The goal is to find, among 13 crystals of four elements, one with a volume per atom of 17.76 Å³ ± 0.60 Å³. Each candidate is calculated with PET-OMat-S in UPET.

Known values of the mean atomic mass for the candidates:

```json
[
  {"candidate": "MnCdAsCl (R3m)", "mean atomic mass (u)": 69.4},
  {"candidate": "KNbCuN2 (P-4m2)", "mean atomic mass (u)": 44.7},
  {"candidate": "Ca3MnReSe7 (I4mm)", "mean atomic mass (u)": 76.2},
  {"candidate": "Mn6AlAgC2 (P4/mmm)", "mean atomic mass (u)": 48.9},
  {"candidate": "Pd3Pt2Ge2Sn3 (P3m1)", "mean atomic mass (u)": 121.1},
  {"candidate": "Al2Ga3In5As10 (Pm)", "mean atomic mass (u)": 79.3},
  {"candidate": "Na4Co4As3P (Pmm2)", "mean atomic mass (u)": 48.6},
  {"candidate": "AlFeNiAg (F-43m)", "mean atomic mass (u)": 62.3},
  {"candidate": "Si4GeSnC4 (P3m1)", "mean atomic mass (u)": 35.2},
  {"candidate": "Na2GePbS4 (C2/m)", "mean atomic mass (u)": 56.8},
  {"candidate": "Cr2Cu2AsP (P4mm)", "mean atomic mass (u)": 56.2},
  {"candidate": "NbAlWC (P-3m1)", "mean atomic mass (u)": 78.9},
  {"candidate": "YSc2GaN4 (I-4m2)", "mean atomic mass (u)": 38.1}
]
```

The choice of candidate follows a trend seen in earlier results for crystals of four elements: a higher mean atomic mass mostly comes with a larger volume per atom. The first candidate is YSc2GaN4, with a volume per atom of 12.13 Å³. The result is below the target. We move to a higher mean atomic mass and try Na2GePbS4 (56.8 u), which gives 22.50 Å³. The last two results, on a straight line, reach the target at a mean atomic mass of about 48.3 u. We take Na4Co4As3P (48.6 u), the nearest remaining, and get 17.36 Å³. The search therefore ends here, with this crystal as the one sought.